Volume per atom of Ta2N (P-31m) as a function of strain along [1-100] under uniaxial stress

Calculations with r2SCAN in the unnamed plane-wave code determine the strain along [1-100] under uniaxial stress at which the volume per atom of Ta2N (P-31m) comes to 13.43 Å³, within 0.01 Å³. Runs are available only at -2.4, -1.2, 0, +1.2 and +2.4 %.

The search starts at 0 %, which gives 13.28 Å³. So far the value was too low. The next setting, +1.2 %, lies on the side indicated by the fact that stretching a crystal usually gives it more volume. Its result was 13.35 Å³. By a straight line through the two latest values, the target lies at about +2.6 %. At +2.4 %, the nearest setting, the result is 13.43 Å³. This is within the tolerance. The search ends after three runs.